The question addressed here is at which biaxial strain in the (110) plane the maximum atomic spin moment of Mn2AlGaGe2 (P4mm) reaches 1.867 μB, within 0.009 μB, and it is answered by PBE calculations in SIESTA. The calculations start from crystal structures that had already been relaxed with PBEsol. Calculations are available only at -2.4, -1.6, -0.8 and 0 %, so the answer can be given only in terms of these settings.

At 0 %, the initial run produces 1.892 μB. The opening run used a setting at the limit of the range, and its value turned out to be too high. This left only one side of the range open, so the search moved on to -0.8 %, where the value was 1.845 μB. At this point the search stops without success. The results for -0.8 % and 0 % enclose the target of 1.867 μB, yet these neighbouring settings both miss the tolerance. Of the two, -0.8 % comes closest with 1.845 μB, and a linear estimate between them puts the target at approximately -0.43 %.